This search finds the biaxial strain in the (010) plane for which the Fermi velocity of KTiTeO (Pmm2) equals 1.94 ×10⁵ m/s within 0.01 ×10⁵ m/s. Calculations: PBE, VASP 6.6.1. The search is limited to -2, -1, 0, +1 and +2 %. Runs at other settings are not possible.

A first calculation at 0 % returns 1.88 ×10⁵ m/s.

That is too low. We need a second point to see the trend and choose +2 %. The result is 1.73 ×10⁵ m/s.

The linear estimate is about -0.8 %. We use -1 %, the nearest setting, and obtain 1.91 ×10⁵ m/s.

Right direction, but too short. We continue to -2 % and get 1.94 ×10⁵ m/s.

This lies within the tolerance of the target. The search took four runs.

The runs appear below in the order in which they were done.

| strain (%) | mean Fermi velocity (×10⁵ m/s) |
|---|---|
| 0 | 1.88 |
| 2 | 1.73 |
| -1 | 1.91 |
| -2 | 1.94 |